## Finding the biaxial strain in the (001) plane that gives Y2Sc3InN6 (Cm) a chosen volume per atom

For Y2Sc3InN6 (Cm), the volume per atom is to reach 12.498 Å³, within 0.030 Å³. The biaxial strain in the (001) plane needed for this is found with SevenNet-0 calculations in SevenNet. Values can be obtained at -3.6, -2.4, -1.2 and 0 %, but not in between.

The search starts at 0 %. This gives 12.876 Å³. So far the value is too high. It is known that stretching a crystal usually gives it more volume. The search therefore moves to -2.4 %, which gives 12.489 Å³. This is within the tolerance. The search ends here. By interpolation between the runs, 12.498 Å³ itself would lie at about -2.34 %.